Dependence of the density of TiO2 (P4_2/mnm) on the pressure

Calculations with Buckingham, performed in LAMMPS, are used to find the pressure at which TiO2 (P4_2/mnm) has a density of 4.41 g/cm³, allowing a deviation of 0.01 g/cm³. Calculations are available only at the settings 0, 2.5, 5 and 7.5 GPa.

The initial run is made at 7.5 GPa and gives 4.50 g/cm³.

It is established that pressure raises the density. Since the value so far is too high, the search moved to 2.5 GPa, where the calculation gave 4.41 g/cm³. This meets the target of 4.41 g/cm³ within the tolerance, and the search concludes after two runs.